The goal is a volume per atom of 9.962 Å³, within 0.800 Å³, among 10 crystals of four elements. Each candidate is calculated in turn, using PBEsol in GPAW. For guidance, the known mean atomic mass of every candidate is listed here.

```
candidate     structure  mean atomic mass (u)
CrFeTeSe           P3m1                    79
MgMn3Cd2Te6      P4/mmm                    98
ZrHf2SnO8         I-42m                    58
ZrHf2SiO8          Pmm2                    50
Ge2Bi2Te3Se2         Cm                   123
KLiHgTe2          I-4m2                   100
Zn2CdHgS4          P3m1                    72
Cs2CuAsF6        P4/mmm                    52
ZrTiSi2Ge2           C2                    57
Mg2Cd2Te3S         Pmm2                    86
```

Earlier results for crystals of four elements show that those with a higher mean atomic mass mostly have a larger volume per atom. This guides the choice of candidates.

For Cs2CuAsF6, the first candidate, the result is 17.556 Å³. Above target, so we choose a lower mean atomic mass. ZrHf2SiO8 (50 u) gives 10.503 Å³. Here the search ends, since this is the crystal that was looked for.